### Which biaxial strain in the (0001) plane gives AlIn2N3 (P3m1) the band gap we want?

I want the band gap of AlIn2N3 (P3m1) to come to 0.318 eV, within 0.005 eV, and I search for the biaxial strain in the (0001) plane that achieves this with PBE calculations in VASP. I can only run the calculations at -2, -1, 0, +1 and +2 %, so the answer must be picked from these settings.

Starting at 0 %, I obtain 0.297 eV.
I am below the target and do not yet know in which direction to go. At -2 % I get 0.209 eV.
I went in the wrong direction. The next run is at +1 %, on the other side, and it yields 0.320 eV.
This meets the target of 0.318 eV within the tolerance, and the search stops.
If I interpolate between the runs, I expect exactly 0.318 eV at about +0.91 %.